**Finding a target bulk modulus among crystals that contain cadmium**

Which of 10 crystals that contain cadmium has a bulk modulus of 109.40 GPa, within 1.00 GPa? The bulk modulus is calculated with PET-OMat-S in UPET, one candidate at a time. Values of the mean nearest-neighbour distance for all candidates, known from earlier calculations, are given here.

```
candidate      structure  mean nearest-neighbour distance (Å)
LiCdSb            P6_3mc                                2.893
Zn2CdTe3          P6_3mc                                2.708
MgZnCd4Te6            Cm                                2.776
Mg3MnZnCdO6           Cm                                2.018
Cd3SeS2            P-3m1                                2.780
MgZnCd6Se5S3          Cm                                2.553
CdNiTeSe             R3m                                2.474
Zn7CdTe4Se2S2         Pm                                2.528
MgCd5Te4Se2         P3m1                                2.774
Cd5TeSe3S             Pm                                2.668
```

Earlier data on crystals that contain cadmium show a tendency that helps here. Those with a larger mean nearest-neighbour distance mostly have a lower bulk modulus, and the next candidate is chosen accordingly.

1. The first calculation, for Cd5TeSe3S, gives a bulk modulus of 43.30 GPa.
2. The value is too low. A smaller mean nearest-neighbour distance should help, so Mg3MnZnCdO6 (2.018 Å) is next. Its result is 108.78 GPa.

This crystal meets the target of 109.40 GPa, and the search stops after two runs.